Here the target is a transverse speed of sound of 2.52 km/s, within 0.07 km/s. There are 10 crystals that contain nickel to choose from. We work through them one at a time with PET-OMat-S in UPET.

The mean atomic mass is already known for every candidate. It is listed below.

```
candidate,structure,mean atomic mass (u)
Ni3RuSi8,C2/m,42
Al2NiCu4,R3m,52
NiPt2Os,P4/mmm,160
NbGa2Ni9,P4/mmm,63
Ni3Si,Cu3Au type,51
InNi4Ge3,Im-3m,71
TiNiIr2Si4,Pm,75
Ni2PtRu2Si10,R3m,53
TiNi2W,P4/mmm,87
Y2MgNiAu,Cmmm,92
```

Earlier work on crystals that contain nickel helps here. In those crystals, the transverse speed of sound mostly falls as the mean atomic mass rises. So we pick candidates accordingly.

1. Start with Ni3RuSi8. The calculated transverse speed of sound is 2.85 km/s.
2. A higher mean atomic mass should bring the value down. So we try Al2NiCu4, at 52 u. The result is 2.53 km/s.

That matches 2.52 km/s. The search ends after two runs.